### Tuning the electron affinity of Ge4Te3S (single layer) by biaxial strain in its plane

The electron affinity of Ge4Te3S (single layer) is to reach 3.480 eV, within 0.006 eV, by a suitable choice of biaxial strain in its plane. Calculations with MS2 in VASP find it. The geometries come from an earlier relaxation with another method, PBE. The available settings are limited to 0, +0.8, +1.6 and +2.4 %.

Start at +2.4 %: the result is 3.602 eV.

Result of the first run: too high, at the end of the range. Hence the search continues on the one remaining side, with +1.6 %, which gives 3.560 eV.

Drawing a straight line through the last two points puts the target near +0.08 %. We run the nearest setting, 0 %, and get 3.483 eV.

This lies within the tolerance, so the search ends after three runs.